### The maximum gap near the Fermi level of arsenic-doped crystals and a search for a target value

Using PBE+D3(BJ) in the unnamed code, I calculate the maximum gap near the Fermi level of one candidate at a time until one of 10 arsenic-doped crystals reaches 0.50 eV, within 0.02 eV.

The table shows the change in volume per atom of the candidates, taken from earlier calculations.

```
candidate     crystal structure                                                                defect  change in volume (%)
ZrHfS4                     P2/m     As-doped, +2% biaxial strain in the (100) plane, cell of 24 atoms                  −1.3
AgBiP2Se6                   R-3                                            As-doped, cell of 40 atoms                  −0.4
WMoSe4                    P-6m2                                            As-doped, cell of 24 atoms                  −0.9
Mo2TeSe3                   P3m1  As-doped, −1.5% biaxial strain in the (0001) plane, cell of 54 atoms                  −0.8
W3MoS8                     Pmm2                                            As-doped, cell of 24 atoms                  −0.2
Mo4Se3S5                   P3m1                                            As-doped, cell of 36 atoms                  −0.6
Hf2Sn2Se3S5                  Cm                                            As-doped, cell of 24 atoms                  −1.6
WMoSe2S2                   P3m1                                            As-doped, cell of 48 atoms                  −0.5
Ga3In3Te4Se2                 Cm                                            As-doped, cell of 36 atoms                  −2.4
W4SeS7                     P3m1                                            As-doped, cell of 48 atoms                  −0.3
```

Within arsenic-doped crystals, the earlier data show that a larger change in volume per atom usually means a larger maximum gap near the Fermi level. This guides which crystal I look at next. My first calculation is for As-doped Mo2TeSe3, and it gives 0.43 eV. The value falls short of the target, so I move to As-doped Mo4Se3S5, whose change in volume per atom of −0.6 % is larger. The calculation gives 0.38 eV. With As-doped Mo4Se3S5 the value moved the wrong way, which shows that the change in volume per atom is not the only thing that matters. The search goes on. Since the value is too low, I choose a crystal with a larger change in volume per atom, namely As-doped W3MoS8 at −0.2 %. Its result is 0.63 eV. A straight line through the last two results puts the target at a change in volume per atom of about −0.4 %. Of the crystals left, As-doped AgBiP2Se6 comes nearest, with −0.4 %, and it gives 0.68 eV. I expected As-doped AgBiP2Se6 to come closer, but its result moved away from the target. The change in volume per atom is clearly not all that counts, so I continue. Since the value is too high, I choose a crystal with a smaller change in volume per atom, namely As-doped WMoSe2S2 at −0.5 %. Its result is 0.50 eV. This is the crystal I was looking for, so the search ends here.